The study seeks the biaxial strain in the (001) plane at which NiPdGe2 (Pmn2_1) has a density of states near the Fermi level of 0.337 states/eV per atom, within 0.005 states/eV per atom. We run PBEsol in VASP to find it. Runs are available at -4.5, -3, -1.5 and 0 % and at no other setting.

We start at 0 % and obtain 0.273 states/eV per atom. The opening run at the edge of the range returns a value below the target. That leaves settings on one side only, and −3 % comes next, with a result of 0.334 states/eV per atom. This falls inside the tolerance, and no further run is needed.